The aim is to find the strain along [100] under uniaxial stress at which the uniaxial stress of Zr2InCo2 (P4/mbm) reaches 3.0 GPa, within 0.3 GPa. Calculations with PBEsol in VASP are used to answer this. Calculations are available only at the settings -3, -1.5, +1.5 and +3 %.

At +1.5 %, the first calculation yields 1.9 GPa.

It is established that more stretching needs more tensile stress. Since the value so far is too low, the search moved to +3 %, where the calculation gave 3.6 GPa. No setting satisfies the tolerance in this case. The results for +1.5 % and +3 %, which are neighbours among the available settings, bracket the target of 3.0 GPa without either coming close enough. The best of them is +3 %, with 3.6 GPa. On a straight line between the two results, the target corresponds to about +2.5 %.